For Na3BS3 (C2/c) I looked for the share of S replaced by Se that gives a lattice parameter c of 8.5066 Å, accepting a deviation of up to 0.0200 Å. The calculations were done with r2SCAN in GPAW. For this check, calculations are possible at 0, 33.3, 66.7, 83.3 and 100 % only, and I cannot add intermediate settings.

At 100 % the result is 8.7405 Å. The first run was at the end of the setting range, and its value was too high. With only one direction left, I moved to 83.3 %, which gave 8.7033 Å. Closer, but still short of the target. Going further, to 33.3 %, gives 8.5019 Å. The result is within tolerance of the target, so no further runs are needed. Total: three runs. For exactly 8.5066 Å, interpolation between the runs gives roughly 34.5 %.